Mean nearest-neighbour distance of CsPbIBr2 (P4/mmm) as a function of biaxial strain in the (100) plane

For CsPbIBr2 (P4/mmm), the biaxial strain in the (100) plane is adjusted until the calculated mean nearest-neighbour distance lies within 0.002 Å of 3.233 Å. All runs use PBEsol in GPAW. Runs can be performed at -0.8, 0, +0.8 and +1.6 %, and at no other setting.

Run 1: at 0 %, result 3.223 Å. The setting +0.8 % is chosen next, since the value so far is too low and stretching a crystal usually moves its atoms apart. The calculation at +0.8 % gives 3.233 Å. The deviation from 3.233 Å is within the tolerance. The search is complete after two runs.